We sought the strain along [001] under uniaxial stress at which the transverse strain of InBi (P4/nmm) reaches 0.3 %, within 0.1 %, using PBE calculations in VASP. Runs are available at -2.4, -1.2, +1.2 and +2.4 % and at no other settings.

The initial setting of +2.4 % results in -0.7 %. The value obtained so far is too low. Since a crystal that is stretched in one direction usually shrinks across it, the next run was made at -1.2 %, which gives 0.3 %. With the target of 0.3 % now matched within the tolerance, the search ends after two runs.